### Tuning the band gap of Si2Ge (Imma) through the pressure

To find the pressure at which Si2Ge (Imma) attains a band gap of 0.394 eV, within 0.005 eV, we performed a series of LDA calculations with CP2K. Since runs are possible only at 0, 1.5, 3, 4.5 and 6 GPa, the answer is restricted to these values.

Starting at 0 GPa, we obtain 0.442 eV. With the first run at the edge of the range giving too high a value, the search could continue in one direction only, and the run at 1.5 GPa then gave 0.420 eV.

From a linear estimate through the previous two runs, the target should lie at about 3.3 GPa. The closest setting that can be used is 3 GPa, and it gives 0.393 eV. This is close enough to the target of 0.394 eV to fall within the tolerance, which ended the search.